# The lattice parameter a of Ni3PdGe4 (Pm) as a function of pressure

For Ni3PdGe4 (Pm), the task is to locate the pressure that gives a lattice parameter a of 5.5403 Å, with a tolerance of 0.0050 Å. The runs are done with PET-OMat-S in UPET 0.3.1. It is worth keeping in mind that the runs are limited to a fixed set of settings, namely 0, 5, 10 and 15 GPa.

We start at 10 GPa and obtain 5.4744 Å.

Our current result is too low. We know from physics that pressure usually shortens the lattice parameters. This points to 0 GPa as the next setting, and the calculation gives 5.5374 Å. This is within the tolerance of the target, so the search ends here.